At which pressure does the density of CoNiSiGe (Pmmm) come to 8.27 g/cm³, within 0.02 g/cm³? We determine this with PBEsol in VASP. Calculations are possible at 0, 3, 6, 9 and 12 GPa and at no intermediate or further settings.

A first calculation at 3 GPa gives 8.06 g/cm³.

The value so far is too low. Since pressure raises the density, the next run moves to 6 GPa, which gives 8.17 g/cm³.

From a linear estimate through the last two runs, the target lies at about 8.7 GPa. The closest setting we can use is 9 GPa, which gives 8.28 g/cm³.

This is close enough to the target of 8.27 g/cm³, which ends the search after three runs.